### Screening of crystals of four elements for a prescribed transverse speed of sound

Which of 12 crystals of four elements has a transverse speed of sound of 3.5 km/s, within 0.1 km/s? Candidates are calculated one after another with PBEsol in VASP. The table below lists the mean nearest-neighbour distance of every candidate, as obtained in earlier calculations.

| candidate | mean nearest-neighbour distance (Å) |
|---|---|
| ZnBeHgTe3 (P3m1) | 2.56 |
| ZnGaInTe4 (I-4) | 2.67 |
| MgZrTiO5 (Cmc2_1) | 1.95 |
| Hf2TiCN2 (P3m1) | 2.20 |
| LiAgSnN2 (P-4m2) | 2.16 |
| NaLiAl2O4 (C222_1) | 1.85 |
| ScV2BrN2 (P-6m2) | 2.09 |
| Zn2GaPN4 (I-4) | 1.79 |
| AlGa2SbP2 (Cm) | 2.40 |
| Ti4Pt4Sn3Pb (P-43m) | 2.66 |
| ScAlCu2O4 (C2/m) | 1.87 |
| ScHfNi4Si4 (Cmmm) | 2.37 |

Among crystals of four elements, a larger mean nearest-neighbour distance has mostly been found together with a lower transverse speed of sound in earlier calculations, and the search is guided accordingly.

1. The first candidate is MgZrTiO5, with a transverse speed of sound of 4.0 km/s.
2. Since the value is too high, LiAgSnN2 is calculated next for its larger mean nearest-neighbour distance of 2.16 Å. The result is 2.5 km/s.
3. A straight line through the last two points meets the target at a mean nearest-neighbour distance of about 2.02 Å. The nearest remaining crystal is ScV2BrN2 (2.09 Å), which gives 3.6 km/s.

The search among the crystals ends here, since this one fulfils the condition.